I sought the strain along [001] under uniaxial stress at which the uniaxial stress of Y6ScInN8 (C2/m) comes to 6.297 GPa with a tolerance of 0.700 GPa, running LDA calculations in VASP at several settings. The available data are limited to the settings -2.4, -1.2, +1.2 and +2.4 %.

I started the search at +1.2 %, where the value comes out as 3.455 GPa. It is known that more stretching needs more tensile stress. With the current value too low, this points me towards +2.4 %, where the result is 6.725 GPa. With this result inside the tolerance, no further runs are needed. The search took two runs. Interpolation between the calculated points places exactly 6.297 GPa at approximately +2.24 %.